### ZnHgSe2 (P3m1): setting the volume per atom by way of the biaxial strain in the (0001) plane

Using Stillinger-Weber in LAMMPS 22 Jul 2025, we look for the biaxial strain in the (0001) plane that brings the volume per atom of ZnHgSe2 (P3m1) to 25.0 Å³, within 0.1 Å³. We're limited here, because the only settings available for a run are -1, 0, +1 and +2 %.

Our opening run at 0 % yields 25.3 Å³. The value so far is too high, and since stretching a crystal usually gives it more volume, the next setting to try is -1 %, which gives 25.0 Å³. That result is within the tolerance, and the search ends.